A target effective electron mass among crystals of space group P4/mmm

Calculations with LDA in SIESTA are run on 15 crystals of space group P4/mmm in turn. The aim is an effective electron mass of 0.493 mₑ. The tolerance is 0.010 mₑ.

For each candidate, the minimum direct gap is already known from earlier calculations. The table shows these values.

```
candidate,minimum direct gap (eV)
NaLiCl2,5.650
BaHfAl2O6,2.491
Li5InTeN2,0.975
Mg2ZnCdO4,2.541
SrSn2PbO6,2.018
CaHfAl2O6,2.892
SrCaZr2O6,3.509
HfAl2PbO6,3.032
HfSnPb2O6,2.399
NaTlI2,2.164
Li5AlTeN2,0.514
SrCaSn2O6,2.257
InTlI2,1.246
Li5GaTeN2,0.532
Li2TaNbO6,1.929
```

Among crystals of space group P4/mmm, a larger minimum direct gap mostly goes with a larger effective electron mass. The search uses this to choose the next candidate.

Candidate one is Li2TaNbO6. It yields 0.378 mₑ.

The value falls short of the target. A crystal with a larger minimum direct gap is chosen next: HfAl2PbO6, at 3.032 eV. It gives 0.490 mₑ.

The target of 0.493 mₑ is met by this crystal. The search stops after two runs.